Question: which of 10 crystals of four elements has a Debye temperature of 171.57 K, within 10.00 K? The Debye temperature is calculated for one candidate at a time with PET-OMat-S in UPET.

From earlier calculations, the volume per atom of each candidate is:

```
candidate,volume per atom (Å³)
Na4NiPdAs4 (C2/m),22.25
Al5CoPt3Ru (Amm2),13.84
TiTaNb5N7 (I4mm),10.83
Zn2Cd3TeS4 (I-4m2),25.37
Ga2In3As3P2 (R3m),26.08
TaNb3AsP3 (Cm),16.53
CuAgAs2Te2 (Pmn2_1),27.49
BaSrMn2O6 (Fm-3m),12.33
TaNb2VN4 (R3m),10.56
Ba2Mg4Pb3Sb (P-4m2),31.03
```

Guided by earlier results for crystals of four elements, where a larger volume per atom mostly came with a lower Debye temperature, the search picks candidates accordingly.

1. BaSrMn2O6 was calculated first and gives 528.47 K.
2. With the result too high, the search moves to Ba2Mg4Pb3Sb, whose volume per atom is 31.03 Å³, a larger value. It yields 181.07 K.

That matches the target of 171.57 K, and the search ends after two runs.